The question in this part is which of 9 crystals of three elements has a minimum direct gap of 2.148 eV, within 0.080 eV, where the minimum direct gap is calculated for one candidate at a time with v2-sregTM in VASP 6.6.1. Before these calculations, the structures of the crystals had been relaxed with a different method, r2SCAN. The mean atomic mass of every candidate is already known and is listed in the table below.

| candidate | structure | mean atomic mass (u) |
|---|---|---|
| Zr2N2O | I4/mmm | 45.3 |
| Mg6CdO7 | I4/mmm | 26.4 |
| AlGa3Sb4 | P-43m | 90.4 |
| Zn2TeSe | P3m1 | 84.3 |
| LiInO2 | R-3m | 38.4 |
| LiInS2 | R-3m | 46.5 |
| LiInSe2 | R-3m | 69.9 |
| HfSnO3 | R3m | 69.0 |
| Ga3AlAs4 | P-43m | 67.0 |

Earlier results for crystals of three elements show that those with a higher mean atomic mass mostly have a smaller minimum direct gap, and this trend was used to guide the choice of candidates.

The first calculation was done for LiInO2, and the result is 2.785 eV.

The value is above the target, so the search moves to a candidate with a higher mean atomic mass. This is LiInS2, whose mean atomic mass is 46.5 u, and it gives 2.201 eV.

This meets the target of 2.148 eV within the tolerance, so the search ends with this crystal after two runs.